# Finding a wanted maximum atomic spin moment among crystals of space group P4/nmm

Which of 12 crystals of space group P4/nmm has a maximum atomic spin moment of 3.59 μB, within 0.08 μB? Each candidate is calculated in turn. The calculations use PBEsol in Quantum ESPRESSO 7.5.

Each candidate already has a calculated volume per atom. The values are as follows.

| candidate | volume per atom (Å³) |
|---|---|
| MnFeSb | 15.33 |
| CsMnSb | 31.52 |
| CsRbMnHgF6 | 19.50 |
| MnFeP | 11.24 |
| CaMnSn | 23.75 |
| CaMnSi | 19.12 |
| MnCuAs | 13.54 |
| MnCoAs | 12.62 |
| FeRu | 12.16 |
| LaCoAsO | 16.66 |
| CoCu | 10.83 |
| MnFeAs | 12.86 |

Earlier results cover crystals of space group P4/nmm. In them, a larger maximum atomic spin moment usually accompanies a larger volume per atom. That trend guides which candidate comes next.

The first candidate is MnFeP. Its maximum atomic spin moment comes out at 2.42 μB. The result is too low. Next comes CsRbMnHgF6, with a larger volume per atom of 19.50 Å³. Its value is 2.44 μB. Too low. The next pick is CaMnSn, whose volume per atom is larger, at 23.75 Å³. The result is 3.47 μB. That is too low. The next candidate has a larger volume per atom. It is CsMnSb, with a volume per atom of 31.52 Å³. It gives 3.81 μB. The search ends without a match. The results so far and the search rule put the wanted volume per atom between 23.75 Å³ and 31.52 Å³. No untried candidate falls in that range. The closest result came from CaMnSn, at 3.47 μB. The search took four runs.